Target density within a set of crystals of three elements

Using SevenNet-0 in SevenNet, we calculate the density of 13 crystals of three elements one by one until one reaches 2.938 g/cm³ within 0.400 g/cm³. Each candidate's mean atomic mass is known beforehand:

| candidate | mean atomic mass (u) |
|---|---|
| TiTaMo2 (Imm2) | 105.18 |
| ZnCuF4 (I4/mcm) | 34.15 |
| Fe2NiPt3 (P2/m) | 125.94 |
| Fe2Co3Cu3 (P4mm) | 59.89 |
| ScInO3 (R-3c) | 41.55 |
| In6PN5 (Cm) | 65.83 |
| CaClF (P6_3/mmc) | 31.51 |
| TaNbO5 (Pm) | 50.55 |
| ErVC2 (R-3m) | 60.56 |
| MnFe3Ni4 (I4/mmm) | 57.16 |
| TiTaN2 (P4/mmm) | 64.21 |
| Fe2Co3Pt3 (R-3m) | 109.22 |
| Si4Sn3C (Pm) | 60.06 |

The choice is guided by earlier results for crystals of three elements: there, a higher mean atomic mass mostly means a higher density.

The first calculation, for ScInO3, gives 5.403 g/cm³.

Too high. We move to a lower mean atomic mass and take CaClF (31.51 u), which gives 2.842 g/cm³.

CaClF gives 2.842 g/cm³, which meets the target of 2.938 g/cm³. Total: two runs.